Cu3AgAs4S4 (Pm): which biaxial strain in the (001) plane gives a volume per atom of 19.196 Å³, to within 0.030 Å³? Calculations with PBEsol in GPAW 26.7.0 should answer this. Only -3, -2, -1 and 0 % can be run, and nothing else is available.

Began at 0 % and got 19.881 Å³. −1 % next, because the value is too high and stretching a crystal usually gives it more volume. Result: 19.648 Å³. The last two runs, joined by a straight line, meet the target at roughly −2.9 %. Using −3 %, the nearest available, gives 19.198 Å³. Inside the tolerance, so search finished. Total: three runs.